Which of 15 crystals that contain iron has a formation energy of -1.840 eV/atom, within 0.080 eV/atom? The formation energy is calculated for one candidate at a time with PBEsol in VASP. For all candidates the mean atomic mass is known in advance.

```
candidate   structure  mean atomic mass (u)
Ga2FeCo        P4/mmm                 63.56
TiFeNiO5         Amm2                 30.30
FeCoNi6         Fm-3m                 58.37
GaFe2Pt         F-43m                 94.12
Fe3Ni5Pt4        Pmmm                103.44
Fe2Co3Pt        P-3m1                 80.59
Fe3NiPtRu        P4mm                 87.06
Fe3Mo3Sn2        R-3m                 86.60
VFeC             P3m1                 39.60
MnFeCoNi         Pmm2                 57.10
SrFeSnBi       I4/mmm                117.79
Li2FeO3          C2/m                 19.62
Fe3Pd2         I4/mmm                 76.08
FeCo6RuSi8         R3                 45.95
RbFe2As2       I4/mmm                 69.40
```

The candidates are crystals that contain iron. In earlier results for such crystals, a higher mean atomic mass mostly went with a higher formation energy. This rule guides the search. The search starts with Fe2Co3Pt. The result is -0.025 eV/atom. This is above the target. A candidate with a lower mean atomic mass is needed, and Li2FeO3 (19.62 u) is chosen. It gives -1.807 eV/atom. This crystal is the one sought. No further candidates need checking.